The aim is to set the share of Ca replaced by Pb so that CaF2 (fluorite) reaches a mean nearest-neighbour distance of 2.4495 Å, to within 0.0100 Å. Calculations with PET-MAD-S 1.6 in UPET 0.3.1 are used for this. The available settings are 0, 25, 50, 75 and 100 %. No others can be run.

The first run is at 100 %. It gives 2.5671 Å.

Starting at an extreme setting gave a value that was too high. Only one direction is now open. The next run uses 75 % and returns 2.4549 Å.

This meets the target of 2.4495 Å. We stop here.